Which shear strain ε_xy gives Ta (bcc) an energy above the undeformed crystal of 1.0 meV/atom? A deviation of up to 0.2 meV/atom is accepted. The energy above the undeformed crystal is calculated with LDA in the unnamed code. The choice of setting is limited to +0.29, +0.57, +0.86, +1.14, +1.43, +1.71 and +2 %.

The first run, at +0.57 %, gives 0.5 meV/atom.

So far the result is too low. We know that the energy rises as the crystal is deformed further. That points to +0.86 %, which gives 1.1 meV/atom.

Close enough to the target of 1.0 meV/atom. The search ends after two runs.